**Search over strain along [1-100] under uniaxial stress for a target transverse strain of TiSn3Se3S5 (P3m1)**

Goal: a transverse strain of -0.3 % (tolerance 0.1 %) for TiSn3Se3S5 (P3m1), by adjusting the strain along [1-100] under uniaxial stress. Method: PBE+D3(BJ) in GPAW. I can only run calculations at the following settings: -2.4, -1.2, +1.2 and +2.4 %.

At -1.2 %, the first result was 0.3 %.

So far the result is too high. It is known that a crystal that is stretched in one direction usually shrinks across it. On that basis I continued with +1.2 %, which gave -0.3 %. With -0.3 % at +1.2 %, the target of -0.3 % is met after two runs.